The question is at which biaxial strain in the (001) plane the band gap of TlI (rock salt) reaches 2.78 eV, within 0.01 eV. Calculations with HSE06@PBE in GPAW 26.7.0 answer it. Before these calculations, the structures were relaxed with PBE. Values can be obtained at -0.5, 0, +0.5 and +1 %, but not in between.

The first run, at +0.5 %, gives 2.75 eV. The value is too low. The direction is not yet known. A second run at -0.5 % gives 2.69 eV. A straight line through the last two runs reaches the target at about +1.00 %. The nearest setting available is +1 %. It gives 2.78 eV. That is within the tolerance, so no further run is needed.